For TaCo3Ru3W (P4mm), the biaxial strain in the (001) plane is sought at which the density amounts to 13.59 g/cm³, with a tolerance of 0.02 g/cm³. Calculations with PBEsol in VASP serve to find it. The settings open to calculation are restricted to -1.5, -0.75, 0, +0.75 and +1.5 %.

The search is begun at -1.5 %, where 13.89 g/cm³ is obtained. The value obtained so far is too high. Since stretching a crystal usually lowers its density, the next run is made at -0.75 %, which gives 13.79 g/cm³. A straight line through the last two runs reaches the target at about +0.75 %. The nearest available setting is +0.75 %, which gives 13.60 g/cm³. The tolerance is thereby met, and no further runs are needed.